# Finding the pressure that gives Si3GeSnC3 (P3m1) a chosen density

The aim here is a density of 4.800 g/cm³ for Si3GeSnC3 (P3m1), to within 0.020 g/cm³, by adjusting the pressure. Each trial is a calculation with r2SCAN in GPAW 26.7.0. The calculations can only be carried out at a fixed set of settings, namely 0, 3, 6, 9 and 12 GPa.

Starting at 0 GPa, the calculation returns 4.576 g/cm³.

With the current result too low, physics offers a clear hint: pressure raises the density. Following that hint, the search moves to 3 GPa, which gives 4.671 g/cm³.

A straight line through the last two runs reaches the target at about 7.1 GPa. The nearest available setting is 6 GPa, which gives 4.763 g/cm³.

The result has moved toward the target but has not reached it, so we continue to 9 GPa and get 4.852 g/cm³.

No available setting hits the target. The neighbouring settings 6 GPa and 9 GPa bracket 4.800 g/cm³, yet both results miss it by more than the tolerance allows. The nearest is 6 GPa, which gives 4.763 g/cm³, and a linear estimate between them places the target at roughly 7.2 GPa.

A summary of all these runs, in the order in which they were made, is given in the table.

```json
[
  {"pressure (GPa)": 0, "density (g/cm³)": 4.576},
  {"pressure (GPa)": 3, "density (g/cm³)": 4.671},
  {"pressure (GPa)": 6, "density (g/cm³)": 4.763},
  {"pressure (GPa)": 9, "density (g/cm³)": 4.852}
]
```